# Which of the point defects in crystals that contain magnesium has the wanted maximum gap near the Fermi level?

Among 15 point defects in crystals that contain magnesium, I look for one with a maximum gap near the Fermi level of 1.359 eV, allowing 0.100 eV either way. Each candidate is calculated separately with PBEsol in VASP. For each candidate, the distance to the site's neighbours is known from earlier calculations and is given here.

| candidate | crystal structure | defect | mean distance to neighbours (Å) |
|---|---|---|---|
| MgAl2O4 | Imma | 12.5% F | 2.200 |
| Mg3P2 | Pn-3m | 12.5% Se | 2.760 |
| Mg3NiF8 | P2/m | 6.25% O | 1.992 |
| SrMg2Bi2 | P-3m1 | 25% Sn | 2.912 |
| MgZn2Se3 | P3m1 | Al-doped, cell of 24 atoms | 2.459 |
| SrMg2Sb2 | P-3m1 | Cd-doped, cell of 30 atoms | 2.895 |
| Mg3CdO4 | Amm2 | Ag-doped, cell of 32 atoms | 2.185 |
| MgPbSeS | R3m | 14.3% Cl | 2.940 |
| MgZn2O3 | Cm | 12.5% Ga | 1.896 |
| Mg4AsCl5 | P-62m | S-doped, cell of 30 atoms | 2.392 |
| MgZn3Cl8 | P1 | Br-doped, cell of 24 atoms | 2.399 |
| MgZnSnO4 | Imma | Ta-doped, cell of 28 atoms | 1.871 |
| Mg2ZnCdO4 | Pm | 25% Bi | 2.260 |
| MgIn2S4 | I4_1/amd | Sb-doped, cell of 28 atoms | 2.828 |
| MgS | wurtzite | 6.25% As | 2.592 |

Within point defects in crystals that contain magnesium, the earlier data show that a larger distance to the site's neighbours usually means a smaller maximum gap near the Fermi level. This guides which crystal I look at next. I begin the search with Br-doped MgZn3Cl8 and obtain a maximum gap near the Fermi level of 4.050 eV. Too high, so the next candidate should have a larger distance to the site's neighbours. I pick MgPbSeS with 14.3% Cl, with 2.940 Å, which gives 0.743 eV. A linear estimate based on the last two results points to a distance to the site's neighbours of about 2.839 Å. With 2.828 Å, Sb-doped MgIn2S4 is the closest candidate left. It gives 0.371 eV. I expected Sb-doped MgIn2S4 to come closer, but its result moved away from the target. The distance to the site's neighbours is clearly not all that counts, so I continue. Since the value is too low, I choose a crystal with a smaller distance to the site's neighbours, namely Al-doped MgZn2Se3 at 2.459 Å. Its result is 1.353 eV. With this crystal I have found the one with 1.359 eV, after four runs in all.